At which share of Si replaced by Ga does the lattice parameter a of CaAl2Si2 (P-3m1) come to 4.124 Å, within 0.002 Å? Calculations with PBEsol in GPAW answer this. The settings that can be run are 0, 8.33, 16.67 and 25 %, and nothing in between.

The first run, at 25 %, gives 4.120 Å. Since the starting setting was an extreme one and its result came out too low, the search can only move in one direction. Trying 8.33 % gives 4.132 Å.

Drawing a straight line through the last two results gives an estimate of about 19.4 %. We run at 16.67 %, the nearest available setting, and get 4.130 Å. No setting meets the tolerance. The target of 4.124 Å lies between the results for 16.67 % and 25 %, two neighbouring settings, but neither is close enough. The closer one is 25 %, with 4.120 Å. A straight line between the two results reaches 4.124 Å at about 21.7 %.